## Matching a target volume per atom in Al2Cu (antifluorite) through the pressure

Using PBE in SIESTA 5.4.2, I searched for the pressure at which Al2Cu (antifluorite) has a volume per atom of 14.02 Å³, within 0.10 Å³. Runs were only possible at 0, 5, 10 and 20 GPa, so the answer is limited to those points.

I began at 0 GPa and got 16.35 Å³.

Given that pressure lowers the volume per atom and that the result is too high, 5 GPa is next. That run returned 15.60 Å³.

Linearly, the last two runs point to about 15.5 GPa. I used 20 GPa, the nearest setting, and got 14.02 Å³.

That matches 14.02 Å³ within tolerance, so the search is done.